# Which of the films that contain silver has the surface energy we want

Here the search runs over 12 films that contain silver: the aim is a surface energy of 0.429 J/m², within 0.060 J/m², and each candidate is calculated on its own with r2SCAN+D3(BJ) in the unnamed code.

The mean nearest-neighbour distance of every candidate is known from earlier calculations and is listed here.

<table>
<tr><th>candidate</th><th>crystal structure</th><th>film</th><th>mean nearest-neighbour distance (Å)</th></tr>
<tr><td>Ag2GeTeS2(010)</td><td>Imm2</td><td>5.9 Å</td><td>2.35</td></tr>
<tr><td>Ti4Al5Ag(110)</td><td>P4/mmm</td><td>8.0 Å</td><td>2.75</td></tr>
<tr><td>Ag2HgGeSe4(100)</td><td>I-42m</td><td>11.8 Å</td><td>2.44</td></tr>
<tr><td>Ag2CO3(001)</td><td>P2_1/m</td><td>14.8 Å</td><td>1.58</td></tr>
<tr><td>SrAgBiSe3(010)</td><td>P2_1/m</td><td>4.2 Å</td><td>2.69</td></tr>
<tr><td>LiAg(110)</td><td>CsCl type</td><td>11.1 Å</td><td>2.65</td></tr>
<tr><td>Ag2SeO4(001)</td><td>Fddd</td><td>12.5 Å</td><td>1.86</td></tr>
<tr><td>AgSe(110)</td><td>zinc blende</td><td>10.5 Å</td><td>2.52</td></tr>
<tr><td>Ag2SnSeS2(100)</td><td>Cmc2_1</td><td>6.1 Å</td><td>2.42</td></tr>
<tr><td>ThAg2(10-11)</td><td>P6/mmm</td><td>10.3 Å</td><td>2.91</td></tr>
<tr><td>Zr4AgAu(110)</td><td>P4/mmm</td><td>9.2 Å</td><td>2.92</td></tr>
<tr><td>BaAgBi(11-20)</td><td>P6_3/mmc</td><td>9.8 Å</td><td>3.01</td></tr>
</table>

For films that contain silver, past results indicate that the mean nearest-neighbour distance and the surface energy tend to rise together. A larger mean nearest-neighbour distance therefore points to a higher surface energy, which informs the next choice.

1. We start with Ag2SnSeS2(100), which gives 0.335 J/m².
2. That is too low, so the next candidate should have a larger mean nearest-neighbour distance: AgSe(110), with 2.52 Å. It gives 0.458 J/m².

With that result, the search has found its crystal, after two runs.